### Selecting a candidate by Drude plasma energy from crystals of two elements

To find which of 11 crystals of two elements reaches a Drude plasma energy of 4.531 eV (within 0.100 eV), candidates were run one by one with PBE in VASP. Below are the candidates with their Fermi velocity, obtained in earlier calculations.

```
candidate	mean Fermi velocity (×10⁵ m/s)
Al3Cu (Cmmm)	10.5
Ti2N (R-3m)	2.9
HfCd (P4/nmm)	4.5
TiGe (rock salt)	3.5
MnAl (CsCl type)	2.6
Co3B (P-3m1)	2.9
CoAg (P-3m1)	4.7
ZrOs (CsCl type)	9.1
VZn3 (Cu3Au type)	3.5
AgRu3 (Immm)	2.7
Al2Ir (P4/mmm)	8.5
```

Within crystals of two elements, the Fermi velocity and the Drude plasma energy have tended to rise together: those with a higher Fermi velocity mostly have a higher Drude plasma energy. This informs the choice.

Al2Ir was calculated first and gives 6.610 eV. The value is above target. A lower Fermi velocity should help, so CoAg (Fermi velocity 4.7 ×10⁵ m/s) was run next and gives 6.365 eV. Next, MnAl, picked for its lower Fermi velocity of 2.6 ×10⁵ m/s because the last value was too high. It returns 4.608 eV. The crystal meets the requirement, so no further candidates are checked. Total: three runs.